Search log for Mo4TeSeS6 (single layer): which biaxial strain in its plane gives a band gap of 2.327 eV, with a tolerance of 0.020 eV? Each point is a GLLB-SC calculation in GPAW 26.7.0. Structures were relaxed beforehand with PBEsol. Runs can be done at -1.5, 0, +1.5 and +3 % only.

The search starts at 0 %, which gives 2.282 eV.

This falls short of the target, but a single result does not fix the direction, so the second calculation is placed at +3 %. It comes out at 1.577 eV.

That step went the wrong way, so the next run is on the other side, at −1.5 %. It gives 2.334 eV.

That is within tolerance, so the search stops here.